At what biaxial strain in the (001) plane does the density of SiGe (Pm) reach 3.856 g/cm³, within 0.009 g/cm³? Calculations with PBE in GPAW 26.7.0 answer this. Calculations can be done for -1, 0, +1 and +2 % and for no other setting.

The first setting tried is +1 %. It yields 3.727 g/cm³.

Current value: too low. Because stretching a crystal usually lowers its density, we move to −1 %. Result: 3.854 g/cm³.

That is within the tolerance, so no further run is needed. Total: two runs.